**Screening crystals of four elements for a target formation energy**

The search covers 8 crystals of four elements for a formation energy of -1.332 eV/atom ± 0.090 eV/atom. Each candidate is calculated separately with SevenNet-0+D3(BJ) in SevenNet. The volume per atom of each candidate is known from earlier calculations and is listed below.

\begin{tabular}{lrr}
\hline
candidate & structure & volume per atom (Å³) \\
\hline
Ba2TaBiO6 & C2/m & 15.94 \\
CuAuICl & Pmm2 & 22.86 \\
Sr2TaInO6 & C2/m & 13.61 \\
Mg2HfSiO6 & R3 & 10.05 \\
LaY2NbO7 & Cmcm & 13.71 \\
MgZrTa2O8 & Cm & 12.69 \\
La2ScAlO6 & C2/m & 12.05 \\
Zn2Cd3Sn3O8 & C2 & 15.23 \\
\hline
\end{tabular}

Among crystals of four elements, a larger volume per atom has mostly gone with a higher formation energy in earlier results. The search uses this to choose candidates. Candidate one, MgZrTa2O8, yields -2.925 eV/atom. The value is too low. Ba2TaBiO6, whose volume per atom is larger at 15.94 Å³, gives -2.668 eV/atom. The result is below target. Next is CuAuICl, with a larger volume per atom of 22.86 Å³, giving -0.183 eV/atom. The results and the guiding rule place the required volume per atom between 15.94 Å³ and 22.86 Å³, for a target of -1.332 eV/atom. No remaining candidate has a volume per atom in that range, so the search ends here. The nearest value obtained was -0.183 eV/atom, for CuAuICl.